Among 14 crystals of space group R3m, the one with a minimum direct gap of 3.541 eV is to be found, to within 0.100 eV. The candidates are calculated one at a time in VASP with r2SCAN. For the relaxation of the crystal structures, which was done before these calculations, PBE had been used.

The following table lists the mean atomic mass of each candidate, which is already known.

| candidate | mean atomic mass (u) |
|---|---|
| AlIn3N4 | 53.4 |
| Si8GeSn | 41.6 |
| Ca2TiSnO6 | 34.3 |
| MgZn3O4 | 35.6 |
| Na2ZrAlBO6 | 24.6 |
| Zr2NiPtSn2 | 112.3 |
| SnPbSeS | 109.2 |
| YAlN2 | 36.0 |
| Zn4SnS5 | 54.1 |
| Al2O3 | 20.4 |
| MgPb4Te2Se3 | 134.5 |
| AlAgO2 | 41.7 |
| SnPbTeSe | 133.1 |
| Si9Ge | 32.5 |

Among crystals of space group R3m, a higher mean atomic mass has mostly been found together with a smaller minimum direct gap in earlier results. The search is guided by this rule. The search is started with AlIn3N4. Its minimum direct gap comes out as 0.376 eV. The result lies below the target. For this reason Na2ZrAlBO6 is taken next, as its mean atomic mass is lower (24.6 u). A value of 3.583 eV is obtained. Since the result is close enough to the target, 3.541 eV, this crystal is taken as the answer.